This section determines, by calculation with GFN1-xTB in tblite, the biaxial strain in the (100) plane that gives B3As2P (Imm2) a volume per atom of 13.04 Å³ to within 0.03 Å³. At settings other than 0, +0.8, +1.6 and +2.4 %, no runs could be done.

The first run, at 0 %, gives 12.69 Å³. The current result is too low, and stretching a crystal usually gives it more volume. This fixes the side on which the next setting is chosen. At +0.8 % the calculation gives 12.86 Å³.

By a linear estimate based on the last two runs, the target lies at about +1.65 %. The next run is therefore at +1.6 %, with the result 13.03 Å³. At +1.6 % the value is 13.03 Å³, which satisfies the target. In all, three runs were required.